## Determination of the pressure at which SrMgZrHfO6 (Pmm2) reaches a specified density

At which pressure does the density of SrMgZrHfO6 (Pmm2) come to 5.67 g/cm³, to within 0.02 g/cm³? Calculations with PBEsol in VASP are used to answer this. Calculations are available only at the following settings: 0, 2, 4 and 8 GPa.

The initial setting is 8 GPa, and the corresponding result is 5.97 g/cm³. So far the result is too high. It is known that pressure raises the density. The search therefore moves to 2 GPa, which yields 5.75 g/cm³. Linear estimation from the two latest results suggests a setting of about -0.2 GPa. The nearest one available, 0 GPa, returns 5.66 g/cm³. The result is within the tolerance, so no further run is needed. In total, three runs were made.

For reference, all runs are summarised below in chronological order.

```
pressure (GPa)  density (g/cm³)
8                          5.97
2                          5.75
0                          5.66
```